## Setting the strain along a shortest lattice vector under uniaxial stress to reach a chosen minimum direct gap in Bi2Te3 (single layer)

For Bi2Te3 (single layer), we search for the strain along a shortest lattice vector under uniaxial stress that brings the minimum direct gap to 1.038 eV. A result within 0.009 eV counts as a match. The method is PBEsol, and the program is GPAW. Only the following settings are possible for the runs: 0, +1, +2 and +3 %.

The first run is at 0 %. It gives 1.220 eV. The search started at one end of the range, and the result was too high. That leaves only the settings on one side. I chose +2 % for the next run. The result was 1.097 eV.

We draw a straight line through the last two results. It meets the target at about +3.0 %. So we run at +3 %, the closest available setting, and get 1.032 eV. So the target of 1.038 eV is met within the tolerance. It took three runs.